# Determination of the compressive stress along x at which SnO2 (rutile) attains a specified volume per atom

Calculations with r2SCAN in the unnamed code are carried out at several values of the compressive stress along x until the volume per atom of SnO2 (rutile) lies within 0.01 Å³ of 12.19 Å³. The settings open to calculation are restricted to -5, 0, 1 and 2 GPa.

The search begins at 0 GPa, which gives 12.08 Å³.
With the value too low and only one run available, the direction is unknown, and a second run at 2 GPa returns 12.03 Å³.
A straight line through the last two runs reaches the target at about -4.4 GPa. The nearest available setting, -5 GPa, gives 12.19 Å³.
With 12.19 Å³ at -5 GPa, the result is within tolerance, and the search ends after three runs.

The following table gives every run, in the sequence in which it was performed.

\begin{tabular}{lr}
\hline
stress (GPa) & volume per atom (Å³) \\
\hline
0 & 12.08 \\
2 & 12.03 \\
-5 & 12.19 \\
\hline
\end{tabular}